The aim is to find the biaxial strain in the (001) plane that brings the mean nearest-neighbour distance of MgF2 (rutile) to 2.0050 Å, with a tolerance of 0.0030 Å. Runs were done with PBE in CP2K. It should be kept in mind that calculations are possible at -1.6, -0.8, 0, +0.8 and +1.6 % and at no other settings.

Starting at 0 %, the result is 2.0288 Å. The value so far is too high. Since stretching a crystal usually moves its atoms apart, the next run uses −1.6 %, which gives 1.9981 Å. The target lies between the results at −1.6 % and 0 %, so −0.8 % is tried next. It gives 2.0131 Å. No setting was found that meets the tolerance. The target of 2.0050 Å lies between the results for the neighbouring settings −1.6 % and −0.8 %, but neither result falls within tolerance. The closest is −1.6 %, with 1.9981 Å. A straight line between the two results reaches the target at about −1.23 %.